The minimum direct gap of ZnCdSeS (P3m1) as a function of strain along [0001] under uniaxial stress

For ZnCdSeS (P3m1), the task is to locate the strain along [0001] under uniaxial stress that gives a minimum direct gap of 1.432 eV, with a tolerance of 0.010 eV. The runs are done with LAK in VASP 6.6.1. The crystal structures used here had been relaxed beforehand with PBEsol. It is worth keeping in mind that the runs are limited to a fixed set of settings, namely 0, +1.2, +2.4 and +3.6 %.

At +1.2 %, the starting point, the result is 1.507 eV. We are above the target, and with only one run the way forward is not clear. At +2.4 % the value is 1.427 eV. This result is close enough to the target of 1.432 eV, and the search stops after two runs.